This search covers 12 films that contain silicon. The target is an electron affinity of 3.40 eV, with a tolerance of 0.07 eV, and I calculate the candidates singly with PBE in Quantum ESPRESSO 7.5.

The table below gives the band gap of each candidate, as known from earlier calculations.

| candidate | crystal structure | film | band gap (eV) |
|---|---|---|---|
| Si2Ge2SnC(010) | Cm | 7.4 Å | 0.3 |
| SiCO4(010) | – | 8 Å, O at the surface | 5.6 |
| Si2GeC(100) | Pmn2_1 | 8.6 Å | 0.4 |
| Mg2TiSiO6(0001) | – | 9 Å, Si at the surface | 3.4 |
| Si3Ge(11-20) | P3m1 | 11.7 Å, H-capped | 1.2 |
| SiGe(11-20) | wurtzite | 7.9 Å, H-capped | 1.7 |
| LiSiNO(100) | Pca2_1 | 7.9 Å | 3.5 |
| Si3Sn(11-20) | R3m | 6.1 Å, H-capped | 1.5 |
| Si2Sn(100) | C2/m | 6.2 Å, H-capped | 1.1 |
| SiC(10-10) | wurtzite | 5.4 Å, H-capped | 3.4 |
| SiGe2(100) | C2/m | 6.0 Å, H-capped | 1.5 |
| ZnSiN2(11-20) | R3m | 6.2 Å | 1.4 |

For films that contain silicon, the electron affinity is mostly smaller where the band gap is larger, according to earlier results. This guided my choice.

Starting with SiCO4(010), I get 2.93 eV for the electron affinity. Since the result is too low, I moved to LiSiNO(100), whose band gap is smaller at 3.5 eV. The result is 2.47 eV. The rule of thumb failed for LiSiNO(100), whose result moved away from the target. The band gap alone does not settle it, so the search continues. Since the result is too low, I moved to SiGe(11-20), whose band gap is smaller at 1.7 eV. The result is 3.11 eV. Drawing a straight line through the two latest results suggests a band gap of roughly 0.9 eV. The closest remaining crystal is Si2Sn(100), at 1.1 eV, which yields 3.75 eV. From a linear estimate over the last two runs, the band gap should be about 1.4 eV. The closest remaining candidate is ZnSiN2(11-20) at 1.4 eV, which gives 4.23 eV. Against the rule of thumb, ZnSiN2(11-20) took the result further from the target. The band gap is clearly not the only factor, and the search goes on. Since the result is too high, I moved to Si3Sn(11-20), whose band gap is larger at 1.5 eV. The result is 3.39 eV. I therefore ended the search here, since this is the crystal I set out to find.